Finding the strain along [001] under uniaxial stress that gives CsSnI3 (cubic perovskite) a chosen volume per atom

Using r2SCAN+SOC in the unnamed code, we vary the strain along [001] under uniaxial stress for CsSnI3 (cubic perovskite) until its volume per atom comes to 48.44 Å³, within 0.06 Å³. We can run the calculations at -1.6, -0.8, 0, +0.8 and +1.6 %, and at no other settings.

The first run, at 0 %, gives 48.72 Å³. Our value is too high. It is known that stretching a crystal usually gives it more volume. Following that, we try -0.8 % and obtain 48.41 Å³. That is within the tolerance, which ends the search after two runs. An interpolation between the runs puts the exact value of 48.44 Å³ at about -0.723 %.